A search among crystals of three elements for a given minimum direct gap

We ask which of 11 crystals of three elements has a minimum direct gap of 0.81 eV, within 0.10 eV, and calculate the minimum direct gap one candidate at a time with HSE06 in PySCF. A relaxation with PBEsol precedes these calculations and fixes the structures.

The table lists the mean atomic mass of each candidate, which is already known.

\begin{tabular}{lrr}
\hline
candidate & structure & mean atomic mass (u) \\
\hline
Cd2SeS & P3m1 & 84 \\
AlCuSe2 & I-42d & 62 \\
Al4Sb3As & P3m1 & 69 \\
BaTiO3 & P4mm & 47 \\
SrZrO3 & R3m & 45 \\
ZnCdO2 & P3m1 & 52 \\
GaAlP2 & P3m1 & 40 \\
GaAlSb2 & P3m1 & 85 \\
VCu3Se4 & P-43m & 70 \\
GeSnTe2 & R-3m & 112 \\
B3AsP2 & Pmm2 & 28 \\
\hline
\end{tabular}

Earlier work on crystals of three elements shows the minimum direct gap mostly falling as the mean atomic mass rises, so candidates with a higher mean atomic mass are expected to have a smaller minimum direct gap. For GaAlP2, the first candidate, we obtain a minimum direct gap of 2.43 eV. Too high. The next candidate, Al4Sb3As, has a higher mean atomic mass (69 u) and yields 0.87 eV. It is the crystal the search is after, so no further candidate is checked.